For GeC (P6_3/mmc), the pressure is changed until the change in volume per atom is -2.97 %, within 0.20 %. All runs are done with LDA in GPAW. Only the values 0.5, 1, 1.5 and 2 GPa can be sampled in the calculations.

The first run, at 2 GPa, gives -5.19 %. Run one used the outermost setting, and the value came out too low. The remaining settings are all on one side. The search moved to 1 GPa. This run gave -2.95 %. This is within the tolerance of the target. The search ends here.